Which of 8 crystals that contain sulfur has a band gap of 4.2 eV, within 0.1 eV? To find out, we calculate the band gap with G0W0@PBEsol in VASP 6.6.1, one candidate at a time. These calculations start from structures that had already been relaxed with another method, PBEsol.

Here is the known mean atomic mass for each candidate:

| candidate | structure | mean atomic mass (u) |
|---|---|---|
| MgS | zinc blende | 28 |
| LiSbS2 | R-3m | 48 |
| LiScS2 | R-3m | 29 |
| ZnPbS2 | P-4m2 | 84 |
| KInS2 | R-3m | 55 |
| Li2LaBiS4 | C2/m | 61 |
| Hf2SN2 | Immm | 83 |
| GaAgSeS | I2_12_12_1 | 72 |

The choice is guided by a pattern seen earlier in crystals that contain sulfur. Those whose mean atomic mass is higher mostly have a smaller band gap. First up is MgS, and its band gap is 5.1 eV. The result is above the target, so we turn to a crystal with a higher mean atomic mass, namely LiSbS2 (48 u), which gives 1.4 eV. Drawing a straight line through the last two points suggests a mean atomic mass of roughly 33 u. The nearest remaining candidate is LiScS2 (29 u), which gives 2.9 eV. So the search closes without a find. To reach the target of 4.2 eV, the guiding rule and the numbers gathered so far call for a mean atomic mass between 28 u and 29 u. None of the candidates left to try sits there, and the nearest value we saw was 5.1 eV, for MgS.